Target lattice parameter a of TiPtGe (half-Heusler) by varying the share of Pt replaced by Ni

Question: which share of Pt replaced by Ni gives TiPtGe (half-Heusler) a lattice parameter a of 5.61 Å, to within 0.02 Å? Runs with the unnamed code at the HSE06 level settle it. The possible settings are 0, 25, 50, 75 and 100 %, and no others.

Starting at 75 %, we obtain 5.69 Å.
Since the value is too high and one run leaves the direction open, we test 25 % and get 5.85 Å.
The step went astray. At 100 %, on the other side, the result is 5.60 Å.
The result is within tolerance, which ends the search after three runs.